Calculations with r2SCAN, performed with VASP, are used to establish at which share of Hf replaced by Zr the band gap of Ba2CaHf3O9 (Amm2) comes to 3.801 eV within 0.020 eV. Relaxation of the crystal structures had been carried out with PBE before the present calculations were made. The settings open to calculation are restricted to 0, 33.3, 66.7 and 100 %.

The first run, at 0 %, gives 4.192 eV. A value that is too high was obtained in the first run, which used the end point of the range of settings. The remaining settings all lie on one side of it, and 33.3 % is taken next. It gives 3.957 eV.

If the last two runs are joined by a straight line, the target is reached at about 55 %. The nearest setting that can be used is 66.7 %, where the value is 3.860 eV. A linear estimate from the last two runs places the target at about 87 %. The run is therefore made at 100 %, the nearest available setting, and yields 3.800 eV. The tolerance is thereby met, and no further runs are needed.